# Finding the biaxial strain in the (110) plane that gives Hf2SiGeO8 (I-4) a chosen strain normal to the plane

This example asks at which biaxial strain in the (110) plane the strain normal to the plane of Hf2SiGeO8 (I-4) equals −1.2 %, to within 0.2 %. We answer it by calculations in MACE with MACE-MPA-0. Calculations are available only at the following settings: -3, -1.5, +1.5 and +3 %.

At −1.5 %, the first calculation gives 1.3 %. The value so far is too high. Since a crystal that is stretched in a plane usually gets thinner across it, the next setting should lie on the side this indicates, so we try +3 %. It gives −2.2 %.

Taking the last two runs and joining them with a straight line, we expect the target at roughly +1.7 %. The closest available setting, +1.5 %, gives −1.1 %. That is close enough to −1.2 %, and the search stops after three runs.

The table below lists all of these runs in the order in which they were made.

```
strain (%)	normal strain (%)
-1.5	1.3
3	-2.2
1.5	-1.1
```